We want to find which of 11 crystals of space group P3m1 has a band gap of 0.72 eV, within 0.10 eV. We calculate the band gap for one candidate at a time with HSE06 in VASP. Before these calculations, we relax the crystal structures with PBE+D3(BJ).

For every candidate, the mean atomic mass is already known. The table shows these values.

```
candidate   mean atomic mass (u)
ScInO3                        42
ScGaO3                        33
SiGeP2                        41
Ga3InSe4                      80
GaIn3Se2S2                    80
ScAlO3                        24
ZrPI                          83
ScAuSeS                       88
Zn2PI                         72
HfTeSe                       128
HfVSe3S                       83
```

The choice follows a trend from earlier results. In crystals of space group P3m1, the band gap is mostly smaller when the mean atomic mass is higher.

We begin the search with SiGeP2. Its band gap comes out as 1.61 eV. With the result above the target, we turn to a higher mean atomic mass. The candidate Zn2PI has a mean atomic mass of 72 u and gives 1.68 eV. The result for Zn2PI moves away from the target, against the rule of thumb, so the mean atomic mass is not all that counts. We continue the search. Since the last value is too high, the next candidate is ScAuSeS, with a higher mean atomic mass of 88 u. We obtain 0.67 eV. That is close enough to 0.72 eV, and the search ends with this crystal.